The goal is an in-plane stress of 0.6 GPa for In3As2P (Imm2), within 0.1 GPa. We change the biaxial strain in the (001) plane and calculate the in-plane stress with PET-OMAD-S+D3(BJ), using UPET. You can run the calculation at -1.6, -0.8, +0.8 and +1.6 %, but at no other setting.

We start at -1.6 %. The result is -1.2 GPa.

The current value is too low. Because more stretching needs more tensile stress, the next setting is +0.8 %. This run gives 0.6 GPa.

This lies within the tolerance. The search took two runs.